Goal: find the biaxial strain in the (100) plane at which the minimum direct gap of TiO2 (Pbca) reaches 4.062 eV, within 0.020 eV. Calculations with HSE06 in VASP. The crystal structures used here had been relaxed with PBE. Only -1.5, 0, +1.5 and +3 % are open for calculation.

The first calculation, at 0 %, returns 3.836 eV. The value is below target. To find the direction, a second run at +3 % gives 4.066 eV. Close enough to the target of 4.062 eV. Search finished.